Which of 12 crystals that contain gallium has a band gap within 0.10 eV of 2.96 eV? Candidates are calculated one by one with SCAN in GPAW. Geometries come from a prior relaxation with PBEsol.

The mean atomic mass is already known for every candidate and is listed below.

```
candidate	structure	mean atomic mass (u)
AlGa2InS6	R3	47
Na3GaO3	C2/m	27
Al5Ga2InSb2As6	Pm	68
Al3Ga3In2N8	Pm	39
AlGa3Sb2As2	P3m1	79
GaIn2N3	P3m1	57
Al5GaN6	P3m1	24
ScAl2GaN4	P4mm	28
GaCuSe2	I-42d	73
GaIn3As4	P-4m2	89
Al2GaIn2As5	C2	73
AlGa2P3	Imm2	43
```

The candidates are crystals that contain gallium. For such crystals that contain gallium, earlier results link a higher mean atomic mass with a smaller band gap in most cases. The choice relies on this link. Starting with AlGa2P3, the result is 1.90 eV. Below target. Next is Al5GaN6, chosen for its lower mean atomic mass (24 u), with the result 4.12 eV. On a linear estimate, the target corresponds to a mean atomic mass of about 34 u. Among the candidates not yet tried, Al3Ga3In2N8 is closest with 39 u. Its result is 1.48 eV. Joining the two most recent results by a straight line indicates a mean atomic mass of about 31 u. Among those left, ScAl2GaN4 (28 u) lies nearest and gives 1.23 eV. Against the trend, ScAl2GaN4 moves the result away from the target. The search continues, with mean atomic mass treated as a guide rather than a rule. Since the value is below the target, a crystal with a lower mean atomic mass is chosen next. This is Na3GaO3 (27 u), which gives 2.95 eV. The value falls inside the tolerance. This is the crystal the search was for.